Search over biaxial strain in the (010) plane for a target volume per atom of Al3InO6 (Cm)

At which biaxial strain in the (010) plane does the volume per atom of Al3InO6 (Cm) come to 10.541 Å³, to within 0.020 Å³? Calculations with r2SCAN in VASP are used to find out. Permitted settings for the runs: 0, +0.8, +1.6 and +2.4 %.

At +2.4 %, the calculated value is 10.924 Å³. The last value is too high. Because stretching a crystal usually gives it more volume, the search moves to +1.6 %. The result there is 10.795 Å³. The linear estimate is +0.02 %. The next run is therefore at 0 %, and it gives 10.546 Å³. This meets the target of 10.541 Å³ within the tolerance, and the search stops here.